This entry finds the biaxial strain in the (0001) plane at which the density of AlGaInP3 (P3m1) reaches 3.612 g/cm³, within 0.010 g/cm³. Calculations with GFN1-xTB in tblite 0.8.0 supply each value. Only the settings -2, -1, 0, +1 and +2 % are available for this search.

The first run, at +1 %, gives 3.581 g/cm³.

So far the result is too low, and stretching a crystal usually lowers its density. The next run therefore uses 0 % and yields 3.630 g/cm³.

The settings 0 % and +1 % are neighbours, and the target of 3.612 g/cm³ lies between their results, but neither result falls within the tolerance. The closest is 0 %, with 3.630 g/cm³. A straight line between the two results reaches the target at about +0.4 %.